Task: find the biaxial strain in the (001) plane at which the mean nearest-neighbour distance of BaAl4 (I4/mmm) reaches 2.903 Å, within 0.002 Å. Calculations with PBE in VASP. Runs are available only at 0, +1.5, +3 and +4.5 %.

The first calculation, at 0 %, gives 2.866 Å. Value so far is too low. Since stretching a crystal usually moves its atoms apart, the next setting is +3 %, which gives 2.891 Å. From a linear fit to the last two runs, target near +4.4 %. Closest setting +4.5 % gives 2.904 Å. The result is close enough to 2.903 Å. Search ends.